Among 11 films with (001) faces that contain fluorine, one is sought whose electron affinity equals 0.70 eV within 0.09 eV. The candidates are calculated one after the other with PBEsol in Quantum ESPRESSO.

For each candidate, the mean nearest-neighbour distance has already been calculated. The values are as follows.

| candidate | crystal structure | film | mean nearest-neighbour distance (Å) |
|---|---|---|---|
| CdPbF4(001) | – | 8 Å, Cd at the surface | 2.27 |
| CaF2(001) | Pnma | 10.4 Å | 2.25 |
| K2MnF4(001) | I4/mmm | 6.6 Å | 2.29 |
| Li4NF(001) | I4_1/a | 4.9 Å | 1.88 |
| NaZnF3(001) | Pnma | 5.4 Å | 2.03 |
| MnF2(001) | rutile | 8.3 Å | 2.01 |
| PbF2(001) | P4_12_12 | 10.0 Å | 2.30 |
| KF(001) | rock salt | 21.3 Å | 2.64 |
| NaF(001) | rock salt | 9.3 Å | 2.32 |
| SnPbF4(001) | – | 8 Å, Sn at the surface | 2.28 |
| NaMgF3(001) | Pnma | 8.0 Å | 2.02 |

The choice is guided by earlier results for films with (001) faces that contain fluorine: where the mean nearest-neighbour distance is larger, the electron affinity mostly takes a smaller value.

1. The first crystal calculated is Li4NF(001), with a result of 1.71 eV.
2. The result lies above the target. The next choice is therefore NaZnF3(001), whose mean nearest-neighbour distance of 2.03 Å is larger. Its result is 3.25 eV.
3. The result for NaZnF3(001) moved away from the target, contrary to the rule of thumb. The mean nearest-neighbour distance is therefore not all that determines the result. The search continues. To lower the result, the search moves to a larger mean nearest-neighbour distance: NaF(001), with 2.32 Å, gives 1.11 eV.
4. As the value exceeds the target, the next candidate should have a larger mean nearest-neighbour distance. This is KF(001), at 2.64 Å, which gives 0.74 eV.

This crystal therefore satisfies the condition, and the search ends after four runs.